# Search among crystals that contain lead for a given maximum zone-centre phonon frequency without LO shift

Which of 9 crystals that contain lead has a maximum zone-centre phonon frequency without LO shift of 160 cm⁻¹, within 10 cm⁻¹? The maximum zone-centre phonon frequency without LO shift is calculated with PBEsol in VASP 6.6.1, one candidate at a time.

For reference, the mean nearest-neighbour distance of each candidate, known from previous calculations, is tabulated here.

| candidate | structure | mean nearest-neighbour distance (Å) |
|---|---|---|
| Be4PbSe4S | Imm2 | 2.2691 |
| CdPbSe2 | R-3m | 2.8878 |
| Ba2PbAs2 | Cmc2_1 | 2.9910 |
| SrPb3 | Cu3Au type | 3.4931 |
| TlPbBrCl2 | Pmma | 2.9424 |
| Cs2Pb2I3Br3 | Cmmm | 3.1633 |
| Pb5Te4Se | R-3m | 3.1721 |
| TaGe2Pb | Pmm2 | 2.6393 |
| PbF3 | Fm-3m | 2.1305 |

In earlier results for crystals that contain lead, the maximum zone-centre phonon frequency without LO shift is mostly lower where the mean nearest-neighbour distance is larger. This was taken as a guide for the search among crystals that contain lead.

First run, PbF3: maximum zone-centre phonon frequency without LO shift 471 cm⁻¹. Too high. Next is TlPbBrCl2, whose mean nearest-neighbour distance is larger (2.9424 Å). Result: 208 cm⁻¹. From a straight line through the latest two points, a mean nearest-neighbour distance of about 3.0906 Å is expected. Cs2Pb2I3Br3 (3.1633 Å) is calculated next: 131 cm⁻¹. By the linear estimate, the mean nearest-neighbour distance should be about 3.0801 Å. Nearest among the remaining crystals: Ba2PbAs2, 2.9910 Å, giving 167 cm⁻¹. With this result the search ends, since this crystal is the one being looked for.